At which biaxial strain in its plane does the film height of HfTaSe4 (single layer) come to 3.17 Å, within 0.01 Å? Runs with PBE in the unnamed code were made to find out. Runs were possible only at the following settings: -3, -1.5, 0, +1.5 and +3 %.

The run at 0 % came first and gave 3.26 Å. The result exceeded the target, but a single run gave no direction. A second run at +3 % gave 3.17 Å. The search closed at +3 %, where the value of 3.17 Å met the target of 3.17 Å.